We want the share of Sc replaced by Sb at which Sc2GeTe2Se2 (I-4m2) has a lattice parameter b of 8.0777 Å, with a tolerance of 0.0200 Å. Each run is a PET-OMat-S calculation in UPET 0.3.1. The available settings are 0, 25, 50, 75 and 100 %. Values between them cannot be run.

The first run, at 50 %, gives 8.1958 Å. The result is too high, and one point does not give a direction. A second run at 25 % gives 8.1196 Å.

The linear estimate from the last two runs is about 11 %. At 0 %, the nearest available setting, the result is 8.0402 Å. No available setting meets the tolerance. The settings 0 % and 25 % are neighbours, and the target of 8.0777 Å falls between their results. Of these, 0 % comes closest, with 8.0402 Å. Linear interpolation between them places the target at about 12 %.